**Searching crystals of space group Ama2 that contain selenium for a given formation energy**

We seek, among 10 crystals of space group Ama2 that contain selenium, a crystal whose formation energy is -0.254 eV/atom, to within 0.010 eV/atom. Candidates are calculated one after another with r2SCAN in VASP.

Earlier calculations give the mean nearest-neighbour distance of every candidate. These values are collected in the following table.

```
candidate     mean nearest-neighbour distance (Å)
GaCuSiSe4                                    2.31
MgAg2GeSe4                                   2.48
Ag2HgGeTe3Se                                 2.61
ZrZnCu2Se4                                   2.43
ZnCu2GeSe4                                   2.40
CdAg2SnSe2S2                                 2.51
CuAgHgGeSe4                                  2.44
Ag2GePbSe4                                   2.50
BeCu2SnSe4                                   2.32
CdAg2SnSe4                                   2.58
```

The choice is guided by a trend seen in earlier results for crystals of space group Ama2 that contain selenium. In these, the formation energy is mostly higher where the mean nearest-neighbour distance is larger.

The search starts with GaCuSiSe4. The result is -0.496 eV/atom.

This is too low, so a crystal with a larger mean nearest-neighbour distance comes next. It is MgAg2GeSe4, with a mean nearest-neighbour distance of 2.48 Å, and it gives -0.426 eV/atom.

The next candidate, CdAg2SnSe4, has a larger mean nearest-neighbour distance of 2.58 Å, since the last result was too low. It gives -0.323 eV/atom.

A linear estimate gives a mean nearest-neighbour distance of about 2.65 Å for the target. Of the candidates left, Ag2HgGeTe3Se lies closest, at 2.61 Å. It gives -0.146 eV/atom.

The rule that guided the search, together with the results obtained, points to a mean nearest-neighbour distance between 2.58 Å and 2.61 Å. No candidate that remains untried has a mean nearest-neighbour distance in this range. The search therefore ends here without a result. Of the crystals computed, CdAg2SnSe4 came closest, with -0.323 eV/atom.